Target: a maximum zone-centre phonon frequency without LO shift of 132 cm⁻¹ ± 20 cm⁻¹, among 11 crystals of space group P-6m2. Each maximum zone-centre phonon frequency without LO shift is calculated individually with PET-OMat-S in UPET.

The mean atomic mass of each candidate is already known:

```
candidate  mean atomic mass (u)
GdYN2                     68.54
ZrTiInC                   66.48
ZnCo6P4                   49.35
Zn3InAs2P                 70.25
MgHfCu2O4                 49.24
Hf6VSiC4                  99.83
MgGa2C2                   37.55
TaNb2P3                   76.61
AgSn3                    116.00
KHgCO3F                   45.53
Ni7Sn4                    80.52
```

For crystals of space group P-6m2, earlier results link a higher mean atomic mass to a lower maximum zone-centre phonon frequency without LO shift in most cases. This trend guides which candidate is tried next.

We start with Zn3InAs2P. Its maximum zone-centre phonon frequency without LO shift comes out as 335 cm⁻¹.

Above the target, so the search turns to a higher mean atomic mass. Ni7Sn4, at 80.52 u, yields 263 cm⁻¹.

The last two results, on a straight line, reach the target at a mean atomic mass of about 99.21 u. We take Hf6VSiC4 (99.83 u), the nearest remaining, and get 652 cm⁻¹.

The result for Hf6VSiC4 moved away from the target, against the rule of thumb, so the mean atomic mass is not all that counts. Since the value is too high, we choose AgSn3, whose mean atomic mass is higher at 116.00 u. The result is 133 cm⁻¹.

This crystal meets the target of 132 cm⁻¹ within tolerance, so the search stops.